**Which share of Se replaced by S brings Ga2TeSe2 (I4_1md) to the set density**

Goal: find the share of Se replaced by S at which the density of Ga2TeSe2 (I4_1md) reaches 4.739 g/cm³, within 0.030 g/cm³. Calculations with PBEsol in VASP 6.6.1 answer this. Runs are possible only at 0, 25, 50, 75 and 100 %.

At 0 % the result is 5.011 g/cm³. Result too high at the extreme setting used first. Only one side is left to try, starting with 25 %: 4.873 g/cm³. The last two runs give a linear estimate of about 49 %. Nearest available: 50 %, with 4.724 g/cm³. Target reached within the tolerance after three runs, so no further runs are needed.